## Reaching a chosen volume per atom in CsRbH2 (P4/mmm) by adjusting the biaxial strain in the (110) plane

We determine the biaxial strain in the (110) plane at which the volume per atom of CsRbH2 (P4/mmm) reaches 23.8 Å³ within 0.1 Å³, using PBEsol calculations in Quantum ESPRESSO 7.5. We considered exclusively the values -2.4, -1.2, 0, +1.2 and +2.4 %.

A first calculation at -2.4 % returns 23.0 Å³.
Because stretching a crystal usually gives it more volume, a result that is too low points to 0 % as the next setting. This run gives 23.8 Å³.
This lies within the tolerance of the target, so the search ends after two runs.